# The biaxial strain in the (001) plane that gives Ga2Se3 (Cc) a chosen volume per atom

At which biaxial strain in the (001) plane does Ga2Se3 (Cc) have a volume per atom of 24.46 Å³, to within 0.05 Å³? We address this with PBEsol calculations in GPAW. The set of possible settings was limited to -2.25, -1.5, -0.75 and 0 %.

At -0.75 %, the calculation yields 24.16 Å³.

The result so far is too low. It is known that stretching a crystal usually gives it more volume. The next run therefore uses 0 %. It gives 24.47 Å³.

The result is within the tolerance. No further runs are needed.